## Search among crystals that contain aluminium for a given band gap

The question is which of 11 crystals that contain aluminium reaches a band gap of 4.01 eV, with a tolerance of 0.20 eV. Candidates are calculated individually with revTPSS in VASP. Geometries come from a prior relaxation with PBE.

The candidates and their known mean atomic mass are as follows.

\begin{tabular}{lrr}
\hline
candidate & structure & mean atomic mass (u) \\
\hline
Al2Ga3InP6 & Cm & 47.0 \\
TiAlBi2O6 & P4/mmm & 58.9 \\
LiAlO2 & P4\_12\_12 & 16.5 \\
AlAsO4 & P3\_121 & 27.7 \\
LaAlO3 & I4/mcm & 42.8 \\
Al3As2P & P3m1 & 43.6 \\
Al2B3PN4 & Imm2 & 17.3 \\
TaAl3 & I4/mmm & 65.5 \\
BaMg2Al2 & Cm & 48.0 \\
AlGaF6 & R-3 & 26.3 \\
AlFe2Co & P4/mmm & 49.4 \\
\hline
\end{tabular}

The candidates are crystals that contain aluminium. For such crystals that contain aluminium, earlier results link a higher mean atomic mass with a smaller band gap in most cases. The choice relies on this link.

The first calculation, for AlGaF6, yields a band gap of 6.03 eV.

The result is too high, so the next candidate has a higher mean atomic mass: LaAlO3, at 42.8 u. It gives 3.50 eV.

The value falls short of the target, so the search moves to a lower mean atomic mass. AlAsO4, at 27.7 u, gives 4.00 eV.

This crystal is the one that was looked for, and the search ends here.